Screening films with (001) faces by surface energy

Candidates from a set of 11 films with (001) faces are calculated one at a time with PW91 in SIESTA, until one shows a surface energy of 1.052 J/m² within 0.100 J/m². For each candidate, the mean nearest-neighbour distance is known from earlier calculations and appears in the table below.

```
candidate   crystal structure    film  mean nearest-neighbour distance (Å)
ZrNi(001)                Cmcm   8.1 Å                               2.5701
Cu(001)                   fcc   8.9 Å                               2.5335
WMo2(001)                Fmmm  13.3 Å                               2.6972
MgO(001)            rock salt  10.5 Å                               2.1268
TiW4(001)                C2/m   8.2 Å                               2.6145
OsO2(001)              rutile   9.6 Å                               1.9230
Cr3S4(001)               C2/m  16.2 Å                               2.3303
BaO2(001)              I4/mmm   6.9 Å                               1.9072
TiO2(001)            P4_2/mnm   5.9 Å                               1.8019
NiCu2(001)             I4/mmm  15.8 Å                               2.5012
ZnS2(001)                Pa-3  12.0 Å                               2.2397
```

We rely on earlier results for films with (001) faces, in which a larger mean nearest-neighbour distance mostly accompanies a higher surface energy, to select among the candidates. For BaO2(001), the first candidate, we obtain a surface energy of 0.266 J/m². Being below the target, this points to a crystal with a larger mean nearest-neighbour distance, and MgO(001), at 2.1268 Å, yields 1.014 J/m². This crystal is the one sought, and the search ends.